Calculations with PBEsol in VASP 6.6.1 serve to find the pressure that brings the volume per atom of LaFeAsO (P4/nmm) to 16.234 Å³, to within 0.040 Å³. Calculations are available only at 0, 1.5, 3 and 6 GPa, so the answer must be chosen from these settings.

Starting at 0 GPa gives 16.679 Å³. It is known that pressure lowers the volume per atom. The present value is too high, so the search moves to 1.5 GPa and obtains 16.441 Å³. A straight line through the two latest results gives about 2.8 GPa for the target. The nearest available setting, 3 GPa, yields 16.212 Å³. With this result inside the tolerance, the search stops.